At which biaxial strain in the (0001) plane does the band gap of WMoS4 (P-6m2) reach 0.82 eV, within 0.01 eV? Calculations with rev-vdW-DF2 in VASP 6.6.1 answer this. Runs can be performed at -0.8, 0, +0.8 and +1.6 % and at no other setting.

The first run, at 0 %, gives 0.88 eV.

Too high, with no direction known from one run. A second run at +1.6 % gives 0.67 eV.

By a straight line through the last two results, the target lies at about +0.46 %. Run at the nearest setting, +0.8 %: 0.82 eV.

This meets the target within the tolerance, and no further runs are needed.